### Which biaxial strain in the (001) plane gives Ge4TeSeS2 (Pm) the band gap we want?

At which biaxial strain in the (001) plane does the band gap of Ge4TeSeS2 (Pm) reach 1.794 eV, to within 0.020 eV? Calculations with PBE0@PBE in GPAW can answer that. The structures themselves come from an earlier relaxation with rev-vdW-DF2. Runs are possible at -1, 0, +1 and +2 %, and at no other settings.

At 0 %, the starting point, the result is 1.591 eV. Since the result falls short and one run cannot tell the direction, another run at +1 % is made. The result is 1.792 eV. With that, the target of 1.794 eV is met within the tolerance after two runs.